For ZnCd3S4 (P3m1), we search for the biaxial strain in the (0001) plane that gives a minimum direct gap of 2.949 eV within 0.005 eV, calculating each setting with mBJ in VASP 6.6.1. Keep in mind that the geometries come from an LDA relaxation carried out beforehand. Keep in mind that calculations are available only at -2.4, -1.2, 0, +1.2 and +2.4 %, so the answer has to be one of these settings.

The calculation at 0 % comes out at 2.889 eV. This is too low, and one run does not tell us which way to go. A second run at −1.2 % gives 2.830 eV.

From the last two runs, a linear estimate gives roughly +1.2 %. The closest available choice is +1.2 %, where we find 2.934 eV. Not far enough yet. A run further along, at +2.4 %, yields 2.959 eV. Neither +1.2 % nor +2.4 % gives a result within the tolerance, although the target of 2.949 eV lies between them and they are adjacent settings. The closest result is the one for +2.4 %, namely 2.959 eV. A straight-line estimate between the two places the target at about +1.9 %.